**Picking one of the crystals of space group P-3m1 by its maximum zone-centre phonon frequency without LO shift**

Which of these 11 crystals of space group P-3m1 has a maximum zone-centre phonon frequency without LO shift of 523.80 cm⁻¹, within 10.00 cm⁻¹? To find out, I calculate the maximum zone-centre phonon frequency without LO shift for one candidate at a time with r2SCAN in VASP. Here are the candidates with their mean atomic masses, which are known in advance:

```
candidate	mean atomic mass (u)
Sn2PbS3	90.1
SrCd2As2	92.5
BaSr2O3	60.1
Sr2CaTe3	99.7
CaCd2P2	65.4
KIrS2	73.9
BaCd2Sb2	121.1
CaMg2Bi2	101.3
CaCd2As2	82.9
BaCd2As2	102.4
MgCd2O3	49.5
```

For crystals of space group P-3m1, earlier results suggest that the mean atomic mass and the maximum zone-centre phonon frequency without LO shift mostly move in opposite directions: a higher mean atomic mass tends to mean a lower maximum zone-centre phonon frequency without LO shift. I chose the candidates with this in mind.

1. Starting with CaMg2Bi2, the result was 240.16 cm⁻¹.
2. Since the result is below the target, I moved to a lower mean atomic mass and took MgCd2O3 (49.5 u), which gave 522.23 cm⁻¹.

Since that is close enough to 523.80 cm⁻¹, this crystal is the one the search was meant to find, and the search ends after two runs.